Calculations with PET-MAD-S 1.6 in UPET determine the strain along [0001] under uniaxial stress at which the volume per atom of Al5NiCuPt2 (P3m1) comes to 16.352 Å³, within 0.006 Å³. Settings other than -1.5, -0.75, 0, +0.75 and +1.5 % are not available.

At 0 %, the first result is 16.383 Å³. The value so far is too high. Since stretching a crystal usually gives it more volume, the next setting is -1.5 %, which gives 16.318 Å³.

A straight line through the last two runs reaches the target at about -0.72 %. The nearest available setting, -0.75 %, gives 16.350 Å³. This meets the target within the tolerance, and no further runs are needed.